Volume per atom of Ta5Si3 (I4/mcm) versus pressure: search for a target value

The aim is to find the pressure at which the volume per atom of Ta5Si3 (I4/mcm) reaches 15.70 Å³, within 0.03 Å³. Calculations with PBEsol in the unnamed code are used. Results can be obtained for -2, 0, 1.5, 3 and 5 GPa, but not for intermediate or other settings.

The first run, at −2 GPa, gives 15.75 Å³. The current value is too high, and pressure lowers the volume per atom. The search therefore moves to 1.5 GPa, which yields 15.51 Å³.

Since the target falls between the runs at −2 GPa and 1.5 GPa, the next run is at 0 GPa, giving 15.61 Å³. No available setting reaches the target of 15.70 Å³ within tolerance. The results for the neighbouring settings −2 GPa and 0 GPa bracket it, but neither is close enough. The closest is −2 GPa, with 15.75 Å³, and a straight line between the two results reaches the target at about −1.3 GPa.